Setting the Fermi velocity of CoPt2 (I4/mmm) by variation of biaxial strain in the (001) plane

Using LDA in FLEUR, runs on CoPt2 (I4/mmm) are made at several values of biaxial strain in the (001) plane until the Fermi velocity comes to 3.843 ×10⁵ m/s, within 0.020 ×10⁵ m/s. The crystal structures were relaxed beforehand with PBEsol. No settings other than -1, 0, +1 and +2 % could be computed in this series.

The initial run at 0 % returned 4.200 ×10⁵ m/s. The value exceeds the target, and one run alone does not indicate the direction. A second run at +2 % gave 3.843 ×10⁵ m/s. This meets the target of 3.843 ×10⁵ m/s: at +2 %, the result is 3.843 ×10⁵ m/s. The search took two runs.